At which pressure does HCl (I4mm) reach a band gap of 7.5 eV, within 0.1 eV? I worked this out with G0W0@LDA calculations in ABINIT. These calculations start from structures that had already been relaxed with r2SCAN+D3(BJ). Keep in mind that the calculations can only be done at 0, 1, 2, 3 and 4 GPa.

I started at 0 GPa, which gave 8.6 eV.
After the first result came back too high at an end of the range, the search could only go one way. 2 GPa was next in line and returned 8.1 eV.
A straight line through the last two runs reaches the target at about 4.4 GPa. The nearest setting available is 4 GPa, which gave 7.5 eV.
With that, the target of 7.5 eV is met within the tolerance, and the search is done.